Using MS2 in GPAW 26.7.0, we calculate the band gap of 11 crystals that contain phosphorus one by one until we find a value within 0.070 eV of 1.118 eV. The structures used here were first relaxed with r2SCAN. The tabulated values were then calculated on those fixed structures. The mean atomic mass is already known for every candidate and is listed below.

| candidate | structure | mean atomic mass (u) |
|---|---|---|
| Cs4HgP2 | R-3m | 113.5 |
| AlB2PN2 | P3m1 | 17.9 |
| Ga2In2Sb3P | Amm2 | 95.7 |
| AlGaAsP | R3m | 50.7 |
| Al2AsP | P3m1 | 40.0 |
| BaTaPO2 | P4/mmm | 76.3 |
| AlGa2P3 | Cc | 43.2 |
| Pt2Sb2PCl | P2_1 | 116.7 |
| AlBP2 | P3m1 | 24.9 |
| AlGa2AsP2 | I-4m2 | 50.5 |
| Ga5As4P | Imm2 | 67.9 |

Earlier results for crystals that contain phosphorus show that those with a higher mean atomic mass mostly have a smaller band gap. We use this to guide the choice of the next candidate.

Starting with AlGa2AsP2, we obtain 1.730 eV.

To bring the value down toward the target, we try a higher mean atomic mass. BaTaPO2, at 76.3 u, gives 0.000 eV.

According to a straight line through the two most recent results, the target corresponds to a mean atomic mass of about 59.6 u. The candidate closest to this value is Ga5As4P, with 67.9 u, and it produces 1.184 eV.

This crystal falls within the tolerance of the target, so the search ends with it.